Using SevenNet-l3i5 in SevenNet, we search for the biaxial strain in the (110) plane that gives ZnCu (CsCl type) a density of 8.34 g/cm³, within 0.01 g/cm³. At settings other than -3.6, -2.4, -1.2 and 0 %, no runs could be done.

The search begins at 0 %, and the result there is 8.26 g/cm³.
Up to this point the value was too low. It is known that stretching a crystal usually lowers its density, so the search moved to -2.4 % and obtained 8.42 g/cm³.
A straight line through the last two runs reaches the target at about -1.2 %. The nearest available setting is -1.2 %, which gives 8.34 g/cm³.
The difference from the target is within the tolerance, and the search was complete after three runs.